Our question is this: which biaxial strain in the (100) plane brings the Fermi velocity of ZnAgPt2 (Pmmm) to 7.642 ×10⁵ m/s, to within 0.020 ×10⁵ m/s? To find out, we run calculations with WC in FLEUR. Keep in mind that the structures were first relaxed with PBEsol, and only then were the values calculated with another method. For this question, the runs are limited to -2, -1, 0, +1 and +2 %. Other settings cannot be computed here.

For a start, we try −1 %, which gives 8.115 ×10⁵ m/s. We are above the target, and one run is not enough to know the direction. So the next run is at 0 %, and it gives 7.987 ×10⁵ m/s. With a straight line through the two latest results, we expect the target near +2.7 %. The nearest setting we have is +2 %, and there we get 7.654 ×10⁵ m/s. That is close enough to the target of 7.642 ×10⁵ m/s, so the search stops here after three runs.

The runs described so far are gathered in the table below, from first to last.

| strain (%) | mean Fermi velocity (×10⁵ m/s) |
|---|---|
| −1 | 8.115 |
| 0 | 7.987 |
| 2 | 7.654 |